Target: a density of 8.875 g/cm³ for MoN (NiAs type), to within 0.010 g/cm³, by varying the biaxial strain in the (0001) plane. Calculations were done with SevenNet-0 in SevenNet. We can carry out calculations at 0, +0.75, +1.5 and +2.25 %, and at no other settings.

The run at 0 % comes out at 8.972 g/cm³. Because stretching a crystal usually lowers its density, a result that is too high calls for a move towards +1.5 %. That run gives 8.790 g/cm³. Drawing a straight line through the last two results suggests about +0.80 %. The nearest setting we can use is +0.75 %, giving 8.878 g/cm³. That is within the tolerance of the target, so the search stops here.